Using SevenNet with SevenNet-l3i5, we calculate the density of 10 crystals that contain hafnium, one at a time, looking for a value of 5.025 g/cm³ within 0.300 g/cm³. The mean atomic mass needs no calculation, as it is known for all candidates. It is shown in the table below.

```
candidate   structure  mean atomic mass (u)
Hf4CN3          Pm-3m                  96.0
HfGeO4        P-42_1m                  52.5
HfPbO3             Cm                  86.7
ZrHf3S8         I-42m                  73.6
HfTiO4           C2/m                  48.4
Zr6HfMoO16       I222                  44.9
Hf3NbO8          C222                  63.0
Hf3TiO8          C222                  59.3
HfSi7C8          P3m1                  29.4
Hf4TaC5          R-3m                  95.5
```

For crystals that contain hafnium, previous calculations suggest that the mean atomic mass and the density tend to rise together. We choose the next candidate on that basis.

First, HfGeO4 is calculated, giving a density of 7.776 g/cm³. The value lies above the target, and the next choice is therefore HfSi7C8, with a lower mean atomic mass of 29.4 u. Its result is 4.379 g/cm³. Since the value is too low, we try Zr6HfMoO16, whose mean atomic mass is higher at 44.9 u. The result is 5.089 g/cm³. Zr6HfMoO16 gives 5.089 g/cm³, which meets the target of 5.025 g/cm³. That completes the search after three runs.